Search over biaxial strain in the (100) plane for a target maximum zone-centre phonon frequency without LO shift of NbP (I4_1md)

Calculations with PBEsol in GPAW are used to find the biaxial strain in the (100) plane at which the maximum zone-centre phonon frequency without LO shift of NbP (I4_1md) comes to 386.7 cm⁻¹, within 0.6 cm⁻¹. For this question, results can be obtained at -0.75, 0, +0.75 and +1.5 % only.

A first run was made at 0 %, giving 392.1 cm⁻¹.

A second run at +1.5 % was needed, because the value was too high and one run alone gives no direction. It yielded 384.1 cm⁻¹.

A linear estimate from the last two runs places the target near +1.01 %. The closest available setting is +0.75 %, where 386.9 cm⁻¹ was obtained.

This agrees with the target of 386.7 cm⁻¹ within the tolerance. The search is therefore completed, after three runs.